**A search by electron affinity among films that contain tellurium**

We search 12 films that contain tellurium for one whose electron affinity equals 3.84 eV within 0.07 eV. Each candidate in turn gets a calculation with PBEsol+D3(BJ) in GPAW 26.7.0. We use crystal structures that PBEsol relaxed beforehand. The table below lists the band gap of every candidate, taken from earlier calculations.

```
candidate	crystal structure	film	band gap (eV)
MgCdTeS(11-20)	P3m1	6.5 Å	2.072
Zn2Hg2TeS3(11-20)	–	8 Å, Te at the surface	1.473
Be3Te2O(110)	–	12 Å, O at the surface	0.677
Bi2TeO2(101)	I4/mmm	3.8 Å	0.952
ZnBe3Cd2Te3Se3(10-10)	P31m	18.3 Å	1.582
Be3Te2Se(110)	–	12 Å, Se at the surface	2.684
Sn3TeSe3S2(110)	–	8 Å, Te at the surface	0.388
Be3Te2S(110)	–	12 Å, S at the surface	2.219
BeTe(110)	–	12 Å, Te at the surface	3.361
MgZnTe2(11-20)	P3m1	11.0 Å	2.082
GeTe2O6(010)	P2_1/c	10.3 Å	2.384
In2TeC(11-20)	R3m	7.9 Å	0.699
```

Earlier results for films that contain tellurium guide the search. In these crystals, the electron affinity is mostly smaller when the band gap is larger. We begin with Sn3TeSe3S2(110) and obtain 5.00 eV. A larger band gap should bring the value down, so we try ZnBe3Cd2Te3Se3(10-10) (1.582 eV) and find 3.79 eV. The crystal thus fulfils the condition, and the search ends after two runs.